Task: find the biaxial strain in the (0001) plane at which the density of Zn2SeS (P3m1) reaches 4.71 g/cm³, within 0.01 g/cm³. Each trial is a PBEsol calculation in GPAW 26.7.0. Runs can only be set up at the following settings: -1, 0, +1 and +2 %.

We start at 0 % and obtain 4.84 g/cm³.

So far the result is too high, and it is known that stretching a crystal usually lowers its density. The search therefore continues with +1 % and obtains 4.78 g/cm³.

Drawing a straight line through the last two results gives an estimate of about +2.2 %. We run at +2 %, the nearest available setting, and get 4.71 g/cm³.

This result lies within the tolerance, and the search ends here.